At which share of Se replaced by S does the electronic permittivity of MgSe (NiAs type) equal 5.76, within 0.06? Calculations with PBEsol in the unnamed plane-wave code settle it. Settings are fixed in advance. They are 0, 16.7, 66.7, 83.3 and 100 %, and runs are possible at these only.

First run: at 0 %, the value is 6.76. The first run used the setting at one end of the range. Its value was too high. Only settings on one side remain. The next run uses 66.7 %. It gives 5.95. A linear estimate from the last two runs points to about 82 %. The closest setting that can be used is 83.3 %. The result there is 5.76. The target is met. The search ends here, after three runs.